One by one, 11 crystals that contain nickel are calculated with PET-OMat-S in UPET, with the goal of finding a maximum zone-centre phonon frequency without LO shift of 248 cm⁻¹ within 6 cm⁻¹.

As a starting point, the following table gives the mean nearest-neighbour distance of each candidate, taken from earlier calculations.

| candidate | structure | mean nearest-neighbour distance (Å) |
|---|---|---|
| Fe3NiPt | P4mm | 2.5309 |
| Y2Ni2Ge | Immm | 2.6534 |
| Ni3PdSiGe3 | Pm | 2.3761 |
| Ti2NiSn | Ama2 | 2.5902 |
| NiPdPtSi6 | Imm2 | 2.4019 |
| FeNi2Pt3 | P2/m | 2.6232 |
| Fe2Co3Ni3 | R-3m | 2.3997 |
| NiAu3Sn4 | P2/m | 2.7040 |
| Co3Ni2Ru3 | Pmm2 | 2.5182 |
| Al3CoNiPt | P4mm | 2.5220 |
| CoNiPt2 | Cmmm | 2.6462 |

Earlier results give a useful pointer here: among crystals that contain nickel, those with a larger mean nearest-neighbour distance tend, in most cases, to have a lower maximum zone-centre phonon frequency without LO shift.

A first calculation on Y2Ni2Ge yields 226 cm⁻¹.

That falls short of the target, which points to a smaller mean nearest-neighbour distance. The next candidate is FeNi2Pt3 (2.6232 Å), and it yields 268 cm⁻¹.

The last two results, joined by a straight line, point to a mean nearest-neighbour distance of about 2.6376 Å. We take CoNiPt2, whose mean nearest-neighbour distance of 2.6462 Å is closest, and obtain 244 cm⁻¹.

That crystal meets the target within the tolerance, so the search concludes here, having taken three runs.